Task: among 12 crystals of two elements, find one with an electronic permittivity of 4.4, within 0.2. Method: LDA. Program: Quantum ESPRESSO. One candidate per run. The candidates and their minimum direct gap, as known from earlier calculations, are as follows.

| candidate | minimum direct gap (eV) |
|---|---|
| SrO (rock salt) | 3.17 |
| LiCl (rock salt) | 6.59 |
| Li3N (P6_3/mmc) | 2.11 |
| Ga2O3 (R-3c) | 3.27 |
| ZrO2 (P2_1/c) | 3.68 |
| LiF (wurtzite) | 7.88 |
| Y2O3 (P-3m1) | 4.68 |
| BaSe (rock salt) | 1.91 |
| GaN (NiAs type) | 2.07 |
| SiO2 (P4_32_12) | 5.58 |
| MgSe (rock salt) | 2.59 |
| GaN (rock salt) | 3.20 |

The choice uses a trend seen before in crystals of two elements. Crystals of this kind with a larger minimum direct gap mostly have a lower electronic permittivity. The first candidate, Li3N, gives 5.3. The last result is too high, so the search moves to a larger minimum direct gap. GaN (rock salt) (3.20 eV) gives 7.9. This step went away from the target, although the rule of thumb said otherwise. So the minimum direct gap does not explain everything. GaN (rock salt) is set aside, and the search continues. Since the result is above the target, a crystal with a larger minimum direct gap comes next. LiCl, at 6.59 eV, gives 3.2. A straight line through the last two results puts the target at a minimum direct gap of about 5.72 eV. Of the candidates left, SiO2 comes nearest with 5.58 eV, and it gives 2.3. The result of SiO2 contradicts the rule of thumb. It lies further from the target. The minimum direct gap is not the only factor. The search goes on. Since the value is too low, ZrO2 is tried next for its smaller minimum direct gap of 3.68 eV. It gives 5.3. A linear estimate places the target near a minimum direct gap of 4.25 eV. The next candidate is Y2O3 (4.68 eV), the closest of those remaining, with a result of 4.5. It meets the target of 4.4 within the tolerance. The search stops after six runs.